Matching a target band gap within a set of crystals that contain cadmium

The task is to pick, from 13 crystals that contain cadmium, a crystal whose band gap is 1.54 eV, within 0.04 eV. The band gap is computed with PBEsol+D3(BJ) in GPAW, one candidate after another. All structures used here come from an earlier relaxation with r2SCAN.

The table below lists the mean atomic mass of each candidate, which is known in advance.

```
candidate     structure  mean atomic mass (u)
MgCd2Te3           Imm2                 105.3
Cd3Te2Se           Imm2                 111.9
ZnCd3S4              Pm                  66.4
In2CdSe4            I-4                  94.0
MgCd5Se3S3         P3m1                  76.6
ZnCdHg2Se2S2       Pmm2                 100.1
ZnCd2Te3           Imm2                 112.2
Zn2CdTe2Se           Cm                  96.2
CdGeAs2           I-42d                  83.7
MgZn2CdS4          P3m1                  49.5
ZnCdTe2              Cm                 108.2
Cd2TeSe           I-42d                 107.8
Zn2CdSe3         Cmc2_1                  80.0
```

For crystals that contain cadmium, earlier results show that those with a higher mean atomic mass mostly have a smaller band gap. That helps decide which candidate to try next.

The first candidate is ZnCdHg2Se2S2, with a band gap of 0.00 eV. Too low, so the next choice is MgZn2CdS4, whose mean atomic mass is lower at 49.5 u. The result is 1.53 eV. This crystal matches the target within tolerance, which ends the search.